Finding the pressure that gives SnC (P6_3mc) a chosen lattice parameter a

At which pressure does the lattice parameter a of SnC (P6_3mc) reach 3.5092 Å, within 0.0040 Å? PBEsol calculations in VASP 6.6.1 answer this. Only 0, 3, 6 and 12 GPa are available as settings for the runs.

At 12 GPa, the first calculation yields 3.4694 Å. The current result is too low. We use the fact that pressure usually shortens the lattice parameters and choose 6 GPa as the next setting. This run gives 3.5096 Å.

That is close enough to the target 3.5092 Å, and the search ends. It takes two runs in total. An interpolation between the runs gives about 6.06 GPa for exactly 3.5092 Å.